Target: a change in volume per atom of 1.522 % (tolerance 0.060 %) among 10 tantalum-doped crystals that contain oxygen. I run r2SCAN in the unnamed code on one candidate after another. Earlier calculations give the following distance to the site's neighbours for the candidates:

```
candidate	crystal structure	defect	mean distance to neighbours (Å)
Hf2SiGeO8	I-4m2	Ta-doped, cell of 48 atoms	1.880
ReO3	ReO3 type	Ta-doped, cell of 32 atoms	1.936
LuVO4	I4_1/a	Ta-doped, cell of 24 atoms	1.864
Ge2SnO6	C2	Ta-doped, cell of 36 atoms	1.848
Li2NbOsO6	R-3	Ta-doped, cell of 40 atoms	1.976
Sr2AlMoO6	Fm-3m	Ta-doped, cell of 40 atoms	1.981
Ba3Nb2O8	R-3m	Ta-doped, cell of 26 atoms	1.850
ThGeO4	I4_1/amd	Ta-doped, cell of 36 atoms	2.242
Sr2TiO4	I4/mmm	Ta-doped, cell of 63 atoms	1.974
SnO2	Pa-3	Ta-doped, cell of 24 atoms	2.018
```

My choice follows earlier results for tantalum-doped crystals that contain oxygen, in which a larger distance to the site's neighbours mostly came with a smaller change in volume per atom. Run 1 is Ta-doped Ge2SnO6, giving 2.459 %. Too high. I switch to a larger distance to the site's neighbours, choosing Ta-doped ReO3 at 1.936 Å: 1.446 %. That is below the target. I move to a smaller distance to the site's neighbours and take Ta-doped Hf2SiGeO8 (1.880 Å), which gives 1.519 %. It matches 1.522 % within the tolerance, so this is the crystal I wanted.